### Determination of the biaxial strain in the (0001) plane at which AlGa3O6 (R3) attains a target band gap

For AlGa3O6 (R3), the biaxial strain in the (0001) plane giving a band gap of 4.308 eV, with a tolerance of 0.020 eV, was searched for. The calculations were carried out at the r2SCAN level using VASP 6.6.1. Calculations can be performed only at the following settings: -0.8, 0, +0.8 and +1.6 %.

Initially, 0 % was used, and 4.193 eV was obtained. The first value lies below the target. To establish which way to proceed, a second run was carried out at -0.8 %. The result was 4.319 eV. The target of 4.308 eV is thus met within the tolerance, and the search is ended after two runs.